TiRu (CsCl type) and the biaxial strain in the (001) plane needed for a target Fermi velocity

This search asks which biaxial strain in the (001) plane gives TiRu (CsCl type) a Fermi velocity of 6.509 ×10⁵ m/s, to within 0.010 ×10⁵ m/s. Each step is a PBEsol calculation in the unnamed code. Each candidate setting must come from this list: -0.5, 0, +0.5 and +1 %.

A first calculation at 0 % yields 6.644 ×10⁵ m/s. That is too high, and one run does not show which way to go, so we try +1 %. It gives 6.504 ×10⁵ m/s. That meets the target of 6.509 ×10⁵ m/s within the tolerance, so no further runs are needed. If we interpolate between the runs, the setting for exactly 6.509 ×10⁵ m/s is about +0.964 %.